A wanted band gap for BN (P-6m2) by adjusting the share of B replaced by Al

The question is which share of B replaced by Al gives BN (P-6m2) a band gap of 6.0 eV, with a tolerance of 0.1 eV. PBE0@PBE calculations in GPAW settle it. Before these calculations, all structures had been relaxed with rVV10. The choice is limited to 0, 16.7, 50, 83.3 and 100 %, since calculations are possible at these settings and at no others.

The first run, at 100 %, gives 3.6 eV.

The first run used the setting at one end of the range, and its result was too low. Only settings on one side remain, so the next run used 50 %, which gave 4.9 eV.

A straight line through the last two runs reaches the target at about 8 %. The nearest available setting, 0 %, gives 6.4 eV.

Drawing a straight line through the last two results puts the target near 13 %. The run at 16.7 %, the nearest setting, gives 5.9 eV.

This is within the tolerance. The search is complete after four runs.